We searched for the strain along [0001] under uniaxial stress that brought the density of Al3GaO6 (R3) to 4.503 g/cm³, within 0.006 g/cm³, using PBEsol calculations performed with VASP 6.6.1. The grid of settings comprised 0, +1.5, +3 and +4.5 % only.

The first run, at +1.5 %, gave 4.589 g/cm³. The run so far had given a value that was too high. The next setting, +3 %, was taken on the side indicated because stretching a crystal usually lowers its density. It yielded 4.547 g/cm³.

According to a linear estimate based on the last two runs, the target lay at about +4.6 %. The next run was therefore made at +4.5 %, giving 4.504 g/cm³. This agreed with the target of 4.503 g/cm³ within the tolerance, and no more runs were needed after three runs.

In the order of execution, the runs described in this section were as follows.

| strain (%) | density (g/cm³) |
|---|---|
| 1.5 | 4.589 |
| 3 | 4.547 |
| 4.5 | 4.504 |